# The mean nearest-neighbour distance of crystals of space group R-3m and the choice of a suitable crystal

From 13 crystals of space group R-3m, a crystal is to be identified whose mean nearest-neighbour distance is 2.7061 Å, within 0.0300 Å. The mean nearest-neighbour distance is obtained one candidate at a time from PBEsol calculations in VASP 6.6.1.

The table below lists the mean atomic mass of each candidate, which is already known.

```
candidate   mean atomic mass (u)
ErVC2                      60.56
Pd2Pt3                    159.62
Sn2SeO3                    60.73
MnO                        35.47
TiWC2                      63.93
LiMn4O8                    27.28
CdHg4Te4Se                150.41
ScTlS2                     78.36
CdPb3Te4                  155.55
PtRu                      148.07
Al4CoNiRu2                 53.46
YIn4N5                     61.82
K3NaCuCl6                  37.87
```

Earlier results for crystals of space group R-3m show that those with a higher mean atomic mass mostly have a larger mean nearest-neighbour distance. This guides the choice of candidates.

1. For YIn4N5, the first candidate, the calculation gives 2.3441 Å.
2. The result lies below the target. The next choice is therefore ScTlS2, whose mean atomic mass of 78.36 u is higher. Its result is 2.7178 Å.

This crystal therefore satisfies the condition, and the search ends after two runs.